Of 14 crystals of space group P4/mmm, the one whose transverse speed of sound equals 3.902 km/s to within 0.080 km/s is to be identified. Calculations are done singly, with MACE-MPA-0 using MACE 0.3.16.

The table below lists the mean nearest-neighbour distance of the candidates, taken from previous calculations.

```
candidate,mean nearest-neighbour distance (Å)
CsSnI2Br,3.2956
Ta2Al5Ru,2.6891
Hf2VNi,2.8017
LiYHf2O6,2.1926
ReWO6,1.8995
Al3Cu,2.6713
NbCo2Rh,2.6454
TiAl2Ag,2.7881
Ba2HfNbO6,2.2592
CrMoC2,2.1109
HfTaSiC,2.4361
Sr3Ti2NbO9,2.1378
Al2CoPt,2.5897
La2Ga8Co,2.8440
```

Previous results for crystals of space group P4/mmm point to an opposing tendency, namely that a larger mean nearest-neighbour distance mostly accompanies a lower transverse speed of sound. This informs the choice.

1. The first calculation, for La2Ga8Co, yielded 2.601 km/s.
2. The value lies below the target. The next calculation was for Ba2HfNbO6, which has a smaller mean nearest-neighbour distance (2.2592 Å), and the result was 3.336 km/s.
3. The result falls short of the target. The next candidate is therefore ReWO6, whose mean nearest-neighbour distance is smaller at 1.8995 Å. Its result was 4.092 km/s.
4. A linear estimate from the last two results placed the target at a mean nearest-neighbour distance of about 1.9899 Å. The nearest candidate left was CrMoC2 (2.1109 Å), which gave 3.915 km/s.

The result matches the target of 3.902 km/s, so this is the crystal that was looked for. The search took four runs.